The aim is to find, among 12 crystals that contain magnesium, one with a minimum direct gap of 0.88 eV within 0.10 eV. Candidates are calculated one after the other with AM05 in SIESTA. The following table gives each candidate with its mean nearest-neighbour distance, taken from earlier calculations.

```
candidate,structure,mean nearest-neighbour distance (Å)
BaMgHfTiO6,F-43m,2.14
MgHfTiPbO6,F-43m,2.12
RbMg4As2P,P4/mmm,2.79
Mg3ZnSn2O8,R-3m,2.03
MgZn3Te2Se2,P3m1,2.56
MgPbSeS,R3m,2.78
Mg3AsP,Cmme,2.63
MgH4Cl2O2,C2/m,1.36
MgTi2O5,Pmmn,1.85
MgTiS3,P1,2.37
Mg2SiSnO6,Cm,1.85
MgS,P6_3mc,2.47
```

Earlier results for crystals that contain magnesium show that those with a larger mean nearest-neighbour distance mostly have a smaller minimum direct gap. This trend guides the choice of candidates.

Starting with Mg3AsP, the result is 0.58 eV. Being below the target, this calls for a smaller mean nearest-neighbour distance. MgS, at 2.47 Å, gives 3.41 eV. A linear estimate from the last two results places the target near a mean nearest-neighbour distance of 2.61 Å. The closest remaining candidate is MgZn3Te2Se2, at 2.56 Å, with 0.83 eV. The crystal matches the target value 0.88 eV within the tolerance, which ends the search.